The question is which of 11 crystals of space group C2/m has a minimum direct gap of 2.4 eV, within 0.1 eV. The minimum direct gap is calculated with optB86b-vdW in VASP 6.6.1, one candidate at a time. All structures used here had previously been relaxed with r2SCAN.

For all candidates, the mean atomic mass is known in advance:

```
candidate    mean atomic mass (u)
Mg2Nb2O7                    31.49
Sr2Nb2O7                    43.00
Ge4Te3Se                    94.04
Ca2Nb2O7                    34.36
AlIn2Cu3O6                  45.27
Pb4Te3Se                   161.32
GaIn2Cu3O6                  48.83
Ba2Nb2O7                    52.04
Ga2O3                       37.49
Na2TaO3                     45.82
MgSn2Pb3Te6                137.41
```

For crystals of space group C2/m, earlier results show that a higher mean atomic mass mostly goes with a smaller minimum direct gap, and this guides the choice.

1. The first candidate is GaIn2Cu3O6, with a minimum direct gap of 0.6 eV.
2. This result is too low, so a crystal with a lower mean atomic mass is taken next: Mg2Nb2O7, with a mean atomic mass of 31.49 u. It gives 3.6 eV.
3. A straight line through the two latest results suggests a mean atomic mass near 38.43 u. The remaining crystal closest to it is Ga2O3 (37.49 u), with a result of 2.4 eV.

This crystal is therefore the one sought, found after three runs.